**HfNi4Sn (F-43m): setting the strain normal to the plane by means of biaxial strain in the (001) plane**

The question addressed here is which biaxial strain in the (001) plane gives HfNi4Sn (F-43m) a strain normal to the plane of -0.99 %, with a tolerance of 0.20 %. The answer is obtained from r2SCAN calculations in VASP 6.6.1. The set of admissible settings is restricted to -2, -1, +1 and +2 %.

A first calculation is carried out at +2 %. It gives -2.08 %. At this stage the result is too low. It is known that a crystal that is stretched in a plane usually gets thinner across it. The search therefore moves to +1 %, where the calculated value is -1.07 %. The deviation from -0.99 % is within the tolerance. The search is therefore complete after two runs.